The question is which of 9 crystals of space group R3 has a band gap of 3.52 eV, to within 0.20 eV. Candidates are calculated one after the other with r2SCAN in VASP 6.6.1. All calculations start from structures that had been relaxed with LDA. For each candidate the mean atomic mass is known in advance, as listed below.

<table>
<tr><th>candidate</th><th>mean atomic mass (u)</th></tr>
<tr><td>MgZnSi2O6</td><td>24.2</td></tr>
<tr><td>Li2TaNbO6</td><td>38.4</td></tr>
<tr><td>GdGa3O6</td><td>46.2</td></tr>
<tr><td>Mg2HfGeO6</td><td>39.6</td></tr>
<tr><td>CoGeBi2O6</td><td>64.6</td></tr>
<tr><td>Mg2TiGeO6</td><td>26.5</td></tr>
<tr><td>Mg2ZrGeO6</td><td>30.8</td></tr>
<tr><td>ScAl2InO6</td><td>31.0</td></tr>
<tr><td>HfTiMn2O6</td><td>43.2</td></tr>
</table>

For crystals of space group R3, the band gap has mostly decreased as the mean atomic mass increased in earlier results. The choice of the next candidate follows this pattern.

Mg2HfGeO6 is calculated first. The result is 4.98 eV. This result is too high. A crystal with a higher mean atomic mass is taken next. This is GdGa3O6, with a mean atomic mass of 46.2 u, and it gives 3.64 eV. This crystal is therefore the one sought, and the search ends.